Tuning the minimum direct gap of Sr3CaSe4 (Cmmm) by biaxial strain in the (001) plane

At which biaxial strain in the (001) plane does the minimum direct gap of Sr3CaSe4 (Cmmm) reach 2.52 eV, within 0.01 eV? r2SCAN calculations in VASP 6.6.1 answer this. Structures used here come from an earlier relaxation with PBE. Calculations are available only at -2.4, -1.6, -0.8 and 0 %.

At 0 %, the starting point, the result is 2.63 eV. A value above the target at the end of the range leaves only one direction open. The run with -0.8 % comes next and gives 2.58 eV. A straight line through the last two runs reaches the target at about -1.76 %. The nearest available setting, -1.6 %, gives 2.52 eV. The result lies within the tolerance, and the search stops here.